The target is a minimum direct gap of 4.55 eV for Li2S (antifluorite), with a tolerance of 0.03 eV, and the setting to be varied is the pressure. The calculations are done with PBEsol in VASP 6.6.1. Only the settings 0, 1.5, 3 and 6 GPa are available for the runs.

As a starting point, a run at 0 GPa yields 4.22 eV. With the first run at an extreme setting and its value too low, all remaining choices lay on one side. Of these, 1.5 GPa was taken next. Its result was 4.39 eV. By a linear estimate from the two most recent runs, the target lies at about 2.9 GPa. The calculation at the nearest available setting, 3 GPa, gives 4.55 eV. The value now agrees with the target of 4.55 eV within the tolerance, and the search is complete after three runs.

All runs described in this section appear in the following table, listed in the sequence in which they were made.

```
pressure (GPa),minimum direct gap (eV)
0,4.22
1.5,4.39
3,4.55
```